At which strain along [010] under uniaxial stress does the mean nearest-neighbour distance of WMoAsP (Pmm2) come to 2.516 Å, within 0.001 Å? Calculations with PBE in VASP 6.6.1 answer the question. A run is possible at 0, +1.5, +3 and +4.5 %, and at no setting in between or beyond.

A first run at +1.5 % returns 2.505 Å. So far the result is too low. Because stretching a crystal usually moves its atoms apart, the next run uses +3 % and obtains 2.511 Å. A linear estimate from the last two runs puts the target near +4.2 %. We run at +4.5 %, the closest setting available, and obtain 2.516 Å. With this result inside the tolerance, the search is complete.